### Finding a crystal with a set band gap among crystals of three elements

Which of 13 crystals of three elements has a band gap of 1.21 eV, within 0.20 eV? I calculate the band gap one candidate at a time with revPBE in ABINIT 10.8.3. All calculations start from structures relaxed with PBE.

The mean atomic mass is already known for each candidate, as listed below.

```
candidate	structure	mean atomic mass (u)
ScVW	Imma	93.2
MgZnO2	P3m1	30.4
ZrTaSi4	Amm2	64.1
SiGeSn2	Imm2	84.5
ZrHfO4	Pc	55.6
MgZn2O3	Cm	33.8
BPO4	I-4	17.6
Sc3AlN4	Pm	27.2
HfTiH2	Pm	57.1
GaPO4	I-4	27.4
KNbO3	R3m	36.0
GaAlP2	R3m	39.7
Hf5GeN8	Pm	76.9
```

Earlier results for crystals of three elements show that those with a higher mean atomic mass mostly have a smaller band gap. I use this to guide the choice.

1. Starting with SiGeSn2, I obtain 0.00 eV.
2. Too low. I pick Hf5GeN8, with a lower mean atomic mass of 76.9 u, and get 1.36 eV.

This crystal fits the requirement. Search complete.